For Cu2O (Pn-3m), the aim is to find the biaxial strain in the (001) plane at which the volume per atom comes to 12.75 Å³, within 0.03 Å³, using rigid-ion Morse calculations in LAMMPS 22 Jul 2025. Only the settings 0, +1.5, +3 and +4.5 % were available for the runs.

The first run, at 0 %, gives 12.98 Å³. A value that is too high at an end of the range leaves just one direction to go. So the search moves to +3 %. This run gives 12.83 Å³. Drawing a straight line through the last two results puts the target at about +4.6 %, so the next run is at +4.5 %, the nearest setting available. It gives 12.70 Å³. No setting reaches the target. The neighbouring settings +3 % and +4.5 % give results on either side of 12.75 Å³, but neither lies within the tolerance. The closer of the two is +4.5 %, with 12.70 Å³. A straight line between the two results reaches the target at about +3.9 %.